### Screening films that contain lutetium by ionisation energy

The task: find, among 9 films that contain lutetium, a crystal whose ionisation energy is 3.62 eV, within 0.10 eV. Each candidate gets its own PBE calculation in the unnamed plane-wave code. From earlier calculations, each candidate has the following mean nearest-neighbour distance:

| candidate | crystal structure | film | mean nearest-neighbour distance (Å) |
|---|---|---|---|
| NaLuSeS(110) | I4_1md | 11.9 Å | 2.67 |
| Lu2Si3N4O3(100) | P-42_1m | 3.8 Å | 1.78 |
| RbLuSO(11-20) | R3m | 3.7 Å | 2.38 |
| LuVO4(110) | I4_1/amd | 5.0 Å | 1.80 |
| LuYSe2F2(11-20) | R-3m | 8.1 Å | 2.45 |
| LuGaO3(11-20) | R3c | 10.8 Å | 1.95 |
| Na5La3Lu2O10(110) | – | 8 Å, Lu at the surface | 2.23 |
| Lu2YN3(010) | Immm | 4.8 Å | 2.25 |
| LuScPt2Bi2(11-20) | R3m | 4.7 Å | 2.67 |

Among films that contain lutetium, a larger mean nearest-neighbour distance mostly goes with a lower ionisation energy, according to earlier results. This guides our next pick.

First we calculate LuVO4(110), which gives an ionisation energy of 7.60 eV.

The value is too high. Next comes LuScPt2Bi2(11-20), whose mean nearest-neighbour distance of 2.67 Å is larger, and it gives 3.68 eV.

This crystal meets the requirement, and we end the search.